For MgZnW2O8 (P2), which strain along [001] under uniaxial stress brings the mean nearest-neighbour distance to 1.878 Å? We accept a result within 0.001 Å. Calculations are done with PET-OMAD-S+D3(BJ), using UPET. The setting is limited to a fixed set. It can take -2.4, -1.2, 0, +1.2 and +2.4 %, and nothing in between.

Starting at 0 % gives 1.873 Å.

The current result is too low. We know that stretching a crystal usually moves its atoms apart. So we move to +1.2 %. The result there is 1.876 Å.

Draw a straight line through the last two points. It hits the target near +2.0 %. The next run is at +2.4 % and gives 1.878 Å.

This is within the tolerance. The search ends after three runs.